## Finding the share of Ga replaced by Sn at which GaPt3 (Cu3Au type) reaches a target density of states near the Fermi level

For GaPt3 (Cu3Au type), the question was which share of Ga replaced by Sn would bring the density of states near the Fermi level to 0.39 states/eV per atom, within 0.01 states/eV per atom. Runs with PBEsol in VASP were made to settle it. Only 0, 33.3, 66.7 and 100 % were open to calculation, so the answer had to be chosen from among these values.

A first run was made at 0 %. It gave 0.57 states/eV per atom.

With the first run at the end of the available range and its result too high, every remaining candidate lay on one side. We took 66.7 % next and obtained 0.39 states/eV per atom. With the result inside the tolerance around the target of 0.39 states/eV per atom, the search finished after two runs.